Which of 12 crystals of space group I4/mmm has a mean nearest-neighbour distance of 2.61 Å, within 0.03 Å? The mean nearest-neighbour distance is calculated with PBEsol in VASP for one candidate at a time. The following table gives the known mean atomic mass of each candidate.

```
candidate    mean atomic mass (u)
Sb2TeS2                     87.05
Ba2Mn3As2O2                 69.04
NiRu2                       86.94
LaMn2Ge2                    78.81
Ba2GeO4                     58.76
CoNiPt2                    126.95
SrMnBi2                    140.13
La4Fe3O10                   51.95
ScNi2Ge2                    61.52
VCu8                        62.15
Ba2SnO4                     65.34
Ba2PbO4                     77.98
```

Earlier results for crystals of space group I4/mmm show that those with a higher mean atomic mass mostly have a larger mean nearest-neighbour distance, which guides the choice among these candidates.

The search starts with Ba2PbO4, which gives 2.27 Å. With the result below the target, CoNiPt2 is chosen for its higher mean atomic mass of 126.95 u. It gives 2.61 Å. The crystal thus meets the target within the tolerance, and the search ended.